A search of crystals that contain tantalum for a specified elastic constant C44

Using r2SCAN+D3(BJ) in the unnamed plane-wave code, we compute the elastic constant C44 of 8 crystals that contain tantalum one by one until a candidate reaches 100.45 GPa within 5.00 GPa.

Earlier calculations provide the volume per atom of each candidate, listed in the following table.

| candidate | volume per atom (Å³) |
|---|---|
| Ba2TaAlO6 (Fm-3m) | 12.564 |
| TaP (I4_1md) | 15.517 |
| NaTaO3 (R-3) | 12.623 |
| TaSe2 (P6_3/mmc) | 22.258 |
| TaNbC2 (P4/mmm) | 11.066 |
| TaAs (I4_1md) | 17.095 |
| Sr3LiTaO6 (R-3c) | 13.938 |
| TaMoS4 (P-6m2) | 18.674 |

The choice of candidates follows a trend seen in earlier results for crystals that contain tantalum. In these, a larger volume per atom usually comes with a lower elastic constant C44.

1. For Ba2TaAlO6, the first candidate, the calculation gives 142.85 GPa.
2. The result lies above the target, which points to TaP with its larger volume per atom of 15.517 Å³. It yields 125.65 GPa.
3. A straight line through the last two results puts the target at a volume per atom of about 19.843 Å³. Of the remaining candidates, TaMoS4 comes closest (18.674 Å³) and gives 11.81 GPa.
4. From a straight line through the two most recent results, the target corresponds to a volume per atom of about 16.216 Å³. The closest remaining crystal is TaAs (17.095 Å³), with a result of 100.89 GPa.

The calculation for TaAs gives 100.89 GPa and thus meets the target.